To identify the biaxial strain in the (0001) plane giving an in-plane stress of 1.71 GPa (tolerance 0.20 GPa) for SiO2 (P3_221), we performed r2SCAN calculations in the unnamed plane-wave code at several settings. Runs are available at -2, -1, +1 and +2 % and at no other settings.

Starting at -2 %, we obtain -2.04 GPa. Because more stretching needs more tensile stress, a result that is too low points towards -1 %. The calculation at that setting gives -0.99 GPa. A linear estimate based on the last two points places the target near +1.6 %. We therefore ran at +2 %, the closest setting available, and obtained 1.66 GPa. This lies within the tolerance, and the search ends here.